At which strain along [001] under uniaxial stress does YSc2AlN4 (I4/mmm) reach a volume per atom of 11.737 Å³, within 0.008 Å³? Runs with PBE in Quantum ESPRESSO answer this. The available settings are -3.6, -2.4, -1.2 and 0 %, and no others can be run.

Run 1: −2.4 %, result 11.630 Å³. Current result: too low. Because stretching a crystal usually gives it more volume, −1.2 % is the setting to try next. The run gives 11.684 Å³. Drawing a line through the last two results gives about 0.0 %. At 0 % the result is 11.741 Å³. Close enough to the target of 11.737 Å³. Search finished.